# CrFeAs4 (P2/m): setting the density by biaxial strain in the (001) plane

The question is which biaxial strain in the (001) plane brings the density of CrFeAs4 (P2/m) to 6.861 g/cm³, within 0.020 g/cm³. Calculations with PET-OMat-S in UPET 0.3.1 answer it. Runs are possible only at -2, -1, 0, +1 and +2 %.

The search starts at 0 %. The result is 6.982 g/cm³. The value so far is too high. It is known that stretching a crystal usually lowers its density. This points to +2 %. The run there gave 6.741 g/cm³.

A straight line through the last two results points to roughly +1.0 %. The next run uses +1 %, the nearest setting. It yields 6.851 g/cm³. This meets the target of 6.861 g/cm³ within the tolerance. The search stops after three runs.